### Finding a suitable density of states near the Fermi level among films that contain tantalum

The task is to find which of 8 films that contain tantalum has a density of states near the Fermi level of 0.794 states/eV per atom, within 0.030 states/eV per atom. We shall calculate the density of states near the Fermi level with PBEsol in GPAW, taking one candidate after another. The table below lists the mean nearest-neighbour distance of each candidate, taken from earlier calculations.

```
candidate      crystal structure                    film  mean nearest-neighbour distance (Å)
TiTaSi2(010)               P-6m2                   5.8 Å                                 2.52
TaSiC2(10-10)             P6_3mc                  13.9 Å                                 1.93
TiTa2(0001)                P-3m1                   5.7 Å                                 2.68
TaWSi4(100)                 C2/m                   4.0 Å                                 2.53
Ta2NbSi6(001)               C222                   6.6 Å                                 2.60
Ta5Nb9W6(110)                  –  12 Å, W at the surface                                 2.71
TaVC2(110)                P4/mmm                  10.8 Å                                 2.09
TaMo(100)                   Cmmm                  11.2 Å                                 2.68
```

For films that contain tantalum, earlier results suggest that the density of states near the Fermi level is mostly higher where the mean nearest-neighbour distance is larger. This is our guide in choosing the next candidate.

Our first calculation is for Ta2NbSi6(001), and it gives 0.846 states/eV per atom. That is too high, so we pick a crystal with a smaller mean nearest-neighbour distance: TaWSi4(100), whose mean nearest-neighbour distance is 2.53 Å. It gives 0.767 states/eV per atom. This is within the tolerance, so this crystal is the one we were looking for.